### Selection of films that contain zinc by ionisation energy

This memo describes a search among 11 films that contain zinc for one with an ionisation energy of 5.76 eV, within 0.08 eV. Candidates are calculated one by one with RPBE in SIESTA 5.4.2. The crystal structures used here had previously been relaxed with PBEsol.

For each candidate, the band gap is already known from previous calculations and is listed below.

```
candidate	crystal structure	film	band gap (eV)
ZnGeN2(010)	P2_1/c	12.7 Å	1.7
Ti3Zn2O8(0001)	R-3m	14.1 Å	2.3
BaZnF4(110)	Cmc2_1	12.1 Å	5.3
Mg4ZnO5(001)	Immm	22.4 Å	2.1
MgZn3S4(11-20)	P3m1	9.6 Å	3.3
Mg5ZnO6(100)	C2/m	12.7 Å	3.6
ZnHgSeS(11-20)	P3m1	6.1 Å	2.0
NaZnSb(100)	P4/nmm	4.4 Å	0.7
MgZn3O4(010)	Cm	4.9 Å	2.2
ZnSiN2(11-20)	R-3m	7.1 Å	0.4
ZnHg4Se5(11-20)	R3m	6.4 Å	1.3
```

Previous results for films that contain zinc suggest that a larger band gap is mostly accompanied by a higher ionisation energy. The next candidate is chosen on this basis.

Starting with ZnGeN2(010), the calculation yields an ionisation energy of 5.64 eV. To raise the result, the next crystal has a larger band gap: ZnHgSeS(11-20), at 2.0 eV. Its calculation gives 5.76 eV. The crystal sought has thus been found after two runs.